Target: a minimum optical phonon frequency of 30 cm⁻¹, with a tolerance of 1 cm⁻¹, from a pool of 13 crystals that contain indium. We calculate candidates one by one with PBE+D3(BJ) in CP2K 2026.2. The table shows the volume per atom of every candidate, taken from earlier calculations.

| candidate | volume per atom (Å³) |
|---|---|
| In4As3P (P-43m) | 28.099 |
| GaInSbN (Pmm2) | 21.299 |
| In4As3P (I-42m) | 28.021 |
| InTlSbN (P3m1) | 23.874 |
| AlInBi2 (P-4m2) | 35.477 |
| In4SbAsP2 (P-4m2) | 28.801 |
| In2SeS (R3m) | 27.785 |
| InAgS2 (R-3m) | 19.645 |
| Cs2InAgCl6 (Fm-3m) | 29.220 |
| In2SbAs (P-4m2) | 31.932 |
| GaInTe2 (P-6m2) | 32.821 |
| InTe (C2/m) | 31.021 |
| In3Sb2P (I-4m2) | 32.024 |

In earlier results for crystals that contain indium, the minimum optical phonon frequency was mostly lower where the volume per atom was larger. This tells us which candidate to try next.

For In4SbAsP2, the first candidate, the minimum optical phonon frequency is 50 cm⁻¹.

That is too high, so the next pick has a larger volume per atom: AlInBi2, at 35.477 Å³. It gives 28 cm⁻¹.

That is too low, so the next pick has a smaller volume per atom: GaInTe2, at 32.821 Å³. It gives 30 cm⁻¹.

So this crystal is the one we were looking for.